This section searches 12 crystals that contain iodine for a crystal with a Debye temperature of 187 K, allowing a deviation of 3 K. Calculations with PBEsol in Quantum ESPRESSO 7.5 are carried out for one candidate after another. Earlier calculations give the mean nearest-neighbour distance of each candidate, as listed in the following table.

| candidate | structure | mean nearest-neighbour distance (Å) |
|---|---|---|
| Na2IBr | P4/mmm | 3.0935 |
| NaIO4 | I4_1/a | 1.9179 |
| K2ICl | P4/mmm | 3.3384 |
| CsNa3I4 | Pm-3m | 3.4501 |
| KGeI3 | cubic perovskite | 3.1595 |
| Rb4IBr3 | Pm-3m | 3.4881 |
| Cs2RbI3 | P-3m1 | 3.8366 |
| CuI | wurtzite | 2.5649 |
| CsRbICl | P4mm | 3.3807 |
| CsI | CsCl type | 3.9023 |
| TlI | rock salt | 3.4352 |
| KI | rock salt | 3.4920 |

Earlier results for crystals that contain iodine indicate that the mean nearest-neighbour distance and the Debye temperature mostly move in opposite directions. Candidates with a larger mean nearest-neighbour distance are therefore expected to have a lower Debye temperature.

For the first candidate, NaIO4, the calculated Debye temperature is 265 K.

Because the last result is too high, the search moves to a crystal with a larger mean nearest-neighbour distance, namely Na2IBr (3.0935 Å). The result is 182 K.

The result lies below the target, so the search turns to CuI, whose mean nearest-neighbour distance of 2.5649 Å is smaller. Its calculated value is 187 K.

This is close enough to the target of 187 K, and the search among the crystals ends here.